The question is which of 10 crystals that contain beryllium has a minimum direct gap of 6.461 eV. A tolerance of 0.200 eV is allowed. Each candidate is calculated one at a time with PBEsol in VASP 6.6.1.

The mean atomic mass is known for all candidates. The table gives it.

| candidate | structure | mean atomic mass (u) |
|---|---|---|
| BeCd2S3 | P3m1 | 55.0 |
| BeCl2 | P3_121 | 26.6 |
| Be3B2O6 | P4_2/mnm | 13.2 |
| LiBeSb | P4/nmm | 45.9 |
| MgBeHg2S4 | P3m1 | 70.3 |
| MgBe2H6 | C222 | 5.4 |
| Be4PbSe4S | Imm2 | 59.1 |
| BeGeN2 | I-42d | 27.4 |
| BePbSeS | P3m1 | 81.8 |
| Be2AlCuS4 | I-42m | 29.6 |

Earlier results for crystals that contain beryllium show a pattern. Those with a higher mean atomic mass mostly have a smaller minimum direct gap. This guides the choice.

Be3B2O6 is calculated first. Its minimum direct gap is 7.837 eV. The result lies above the target. So we move to a higher mean atomic mass. BeCl2, with 26.6 u, gives 6.526 eV. This crystal fits. The search is complete after two runs.